Among 12 crystals of the CsCl type, one was sought whose refractive index came to 1.649, to within 0.030. The candidates were calculated one by one with PBEsol, using Quantum ESPRESSO. The table below lists the minimum direct gap of the candidates, taken from earlier calculations.

\begin{tabular}{lr}
\hline
candidate & minimum direct gap (eV) \\
\hline
CsAu & 1.3 \\
RbBr & 4.2 \\
KBr & 4.3 \\
NaI & 2.7 \\
KI & 3.7 \\
LiI & 2.2 \\
RbI & 3.7 \\
NaBr & 3.5 \\
CsBr & 4.4 \\
LiBr & 3.7 \\
TlCl & 1.8 \\
KCl & 5.2 \\
\hline
\end{tabular}

The selection was guided by earlier results for crystals of the CsCl type, in which the refractive index was mostly lower where the minimum direct gap was larger.

1. The first candidate was RbBr, whose refractive index came out at 1.732.
2. Since the result was too high, the search moved to CsBr, a crystal with a larger minimum direct gap of 4.4 eV. Its value was 1.788.
3. Contrary to the rule of thumb, CsBr gave a value further from the target. The minimum direct gap was thus not the only factor, and the search continued. Since the result was too high, the search moved to KCl, a crystal with a larger minimum direct gap of 5.2 eV. Its value was 1.642.

This crystal was therefore the one sought, and the search ended after three runs.